What biaxial strain in the (001) plane brings the volume per atom of Ga2O3 (C2/m) to 11.321 Å³? We accept anything within 0.030 Å³ and find it with GFN1-xTB calculations in tblite. Keep in mind that runs are possible only at -1.6, -0.8, 0, +0.8 and +1.6 %, and at no other setting.

We begin at 0 %, which gives 11.182 Å³.

Here the physics tells us where to go: stretching a crystal usually gives it more volume. Our value is too low, so we step to +0.8 % and get 11.311 Å³. That is within the tolerance, and the search stops after two runs.